This page records a search for the strain along [0001] under uniaxial stress that brings the transverse strain of CaMo6S8 (R-3) to 0.31 % (tolerance 0.06 %), using PBEsol in VASP. Runs are possible at -1.6, -0.8, +0.8 and +1.6 % and at no other settings.

First run: +0.8 %, result -0.30 %. The result so far is too low. Since a crystal that is stretched in one direction usually shrinks across it, I moved to -0.8 %, which gives 0.31 %. That is within the tolerance, so the search ends here.